Finding the share of Hf replaced by Zr at which HfO2 (Pca2_1) reaches a given formation energy

Here it is shown how the share of Hf replaced by Zr can be found at which the formation energy of HfO2 (Pca2_1) equals -3.66 eV/atom to within 0.01 eV/atom. Each run is a calculation with MACE-MPA-0 in MACE 0.3.16. For this question, the settings at which runs can be carried out are 0, 25, 50, 75 and 100 %, and no others.

To begin with, a calculation is made at 50 %. It gives -3.61 eV/atom.

So far the value is too high. One run is not enough to show which way to go, so the calculation is repeated at 25 %, giving -3.66 eV/atom.

This is within the tolerance, so the search is complete.